**Selecting from crystals of space group Pmmm by volume per atom**

This search covers 8 crystals of space group Pmmm, and the aim is a volume per atom of 10.08 Å³ within 0.20 Å³. Candidates are calculated one by one with PET-MAD-S 1.6 in UPET 0.3.1.

The table below lists the mean atomic mass, already known, for each candidate.

```
candidate  mean atomic mass (u)
HfTi7Si8                   46.1
Y3ScAl2N6                  37.5
Y3ScIn2N6                  52.1
GaCdB4                     37.6
InHClF                     42.6
CdSiB4                     30.6
ZnAgPt2                   140.9
Y3ScGa2N6                  44.6
```

For crystals of space group Pmmm, earlier results point to a link: a higher mean atomic mass usually comes with a larger volume per atom. The search uses this as a guide.

The search opens with Y3ScGa2N6, which gives 12.76 Å³. The value lies above the target, so the search turns to a lower mean atomic mass and takes CdSiB4, at 30.6 u. This gives 10.17 Å³. This crystal is the one the search was looking for, found after two runs.